Among 9 films that contain chlorine, we look for one with an ionisation energy of 4.769 eV, within 0.070 eV. We calculate candidates one by one with SCAN in VASP 6.6.1. r2SCAN supplies the relaxed structures on which these calculations rest.

The next table collects the band gap for each candidate, as found in earlier calculations.

| candidate | crystal structure | film | band gap (eV) |
|---|---|---|---|
| NaAgCl2(001) | – | 11 Å, Na at the surface | 2.260 |
| CaCl2(111) | fluorite | 15.3 Å | 5.564 |
| CuAgCl2(001) | – | 11 Å, Cu at the surface | 0.764 |
| SrCl2(110) | fluorite | 12.2 Å | 5.261 |
| LiAgCl2(001) | – | 11 Å, Li at the surface | 2.507 |
| AgCl(001) | – | 11 Å, Ag at the surface | 1.537 |
| Ba2PCl(11-20) | R-3m | 9.2 Å | 1.494 |
| YH2Cl(11-20) | P6/mmm | 15.2 Å | 1.385 |
| CsCl(110) | CsCl type | 14.1 Å | 5.145 |

Earlier results on films that contain chlorine point to a trend: where the band gap is larger, the ionisation energy is mostly higher. This trend guides the choice. First we calculate CsCl(110), which gives an ionisation energy of 5.690 eV. We need a lower value, so we choose LiAgCl2(001), with a smaller band gap of 2.507 eV. Its result is 5.680 eV. The value is too high. Next comes YH2Cl(11-20), whose band gap of 1.385 eV is smaller, and it gives 4.798 eV. So this is the crystal we want. The search takes three runs in total.